Here the task was to find, among 13 films that contain tin, a crystal with an ionisation energy of 5.588 eV (tolerance 0.100 eV). We worked through them one by one with LDA calculations in GPAW. We did not relax the structures in these runs. That had been done beforehand with r2SCAN. Earlier calculations had already given us the band gap of all the candidates. They are listed here.

```
candidate          crystal structure              film  band gap (eV)
GeSn2Te2Se(11-20)               P3m1             6.4 Å            0.7
SnO2(001)                      Fd-3m             8.9 Å            1.1
KSnAs(10-10)                  P6_3mc             7.1 Å            0.4
SnPbTeS(100)                    Pmmn             8.7 Å            0.5
ZrSnS4(110)                     Imma             5.1 Å            1.1
Si5Sn(11-20)                    P3m1   7.9 Å, H-capped            1.1
Si4GeSn(010)                    Imm2  18.0 Å, H-capped            0.4
Si2Sn(100)                     I-4m2   8.2 Å, H-capped            0.7
BaAg2SnS4(010)                  I222             3.6 Å            1.9
SnC(110)                 zinc blende   5.4 Å, H-capped            2.2
HfSnO4(001)                   P2_1/c            10.7 Å            2.2
Si3Sn(001)                      Cmcm   8.0 Å, H-capped            1.1
SnSeS(110)                      Imma             5.3 Å            0.8
```

Among films that contain tin, earlier results showed a larger band gap mostly going with a higher ionisation energy, and that guided which candidate we picked.

We picked SnO2(001) to start with, and it came out at 6.487 eV. That was too high, so the next crystal had a smaller band gap. It was SnPbTeS(100), with 0.5 eV, and it gave 4.477 eV. We drew a straight line through the last two points, which hit the target at a band gap of about 0.8 eV. The closest remaining candidate was SnSeS(110) (0.8 eV), and it came out at 5.594 eV. That matched the target of 5.588 eV, and the search ended after three runs.